Biaxial strain in the (001) plane needed to reach a target in-plane stress in VC (rock salt)

For VC (rock salt), the question is which biaxial strain in the (001) plane gives an in-plane stress of 15.20 GPa, within 2.00 GPa. Calculations with SCAN, run in VASP, are used to answer it. The runs were limited to -2, -1, +1 and +2 %, and any answer has to be chosen from among these settings.

We begin at -1 %, where the calculation gives -7.35 GPa.

The value so far is too low. Since more stretching needs more tensile stress, the next setting to try is +1 %, which gives 8.10 GPa.

A straight line through the last two runs reaches the target at about +1.9 %. The nearest available setting is +2 %, which gives 13.95 GPa.

This is close enough to 15.20 GPa to stop, after three runs in total.